We look for the biaxial strain in the (001) plane that brings the maximum zone-centre phonon frequency without LO shift of NbC (rock salt) to 546 cm⁻¹, to within 4 cm⁻¹, calculating with PBEsol in GPAW 26.7.0. Calculations were possible only at -2.4, -1.6, -0.8 and 0 %.

We start at -1.6 %, which gives 597 cm⁻¹. That is too high, and one run does not tell us which way to go, so a second run follows at -2.4 %. It gives 623 cm⁻¹. A linear estimate from the last two runs puts the target near -0.03 %, so we run at 0 %, the closest setting available, and get 544 cm⁻¹. The result is within the tolerance, so the search is complete after three runs in total.

To keep track of them, the runs are listed here in the same order in which they were done.

| strain (%) | max. phonon at Γ, no LO shift (cm⁻¹) |
|---|---|
| -1.6 | 597 |
| -2.4 | 623 |
| 0 | 544 |